### Setting the volume per atom of Ti2Sn (P6_3/mmc) by pressure

This search finds the pressure that gives Ti2Sn (P6_3/mmc) a volume per atom of 17.10 Å³, within 0.07 Å³. Each run is a PET-OMat-S calculation in UPET. Calculations are available only at 0, 2.5, 5, 7.5 and 10 GPa.

Starting at 0 GPa, the value is 18.41 Å³. The current value is too high, and pressure lowers the volume per atom. This points to 5 GPa as the next setting. It gives 17.67 Å³.

Drawing a straight line through the last two points puts the target near 8.9 GPa. At 10 GPa, the nearest available setting, the value is 17.05 Å³. The value falls within the tolerance, and no further runs are needed.